For CaO (rock salt), we look for the pressure at which the volume per atom equals 12.472 Å³ within a tolerance of 0.070 Å³. The answer is found by running LDA calculations in CP2K at several settings. Calculations in this data set can be run only at 0, 4, 8, 12 and 16 GPa, and no intermediate settings are available.

Starting at 0 GPa, the value obtained is 13.243 Å³.

The value so far was too high, and since pressure lowers the volume per atom, the search moved to 4 GPa, which gave 12.847 Å³.

According to a linear estimate based on the last two runs, the target is reached at about 7.8 GPa. The nearest available setting is 8 GPa, where the result is 12.506 Å³.

The result falls within the tolerance around the target 12.472 Å³, which ended the search after three runs.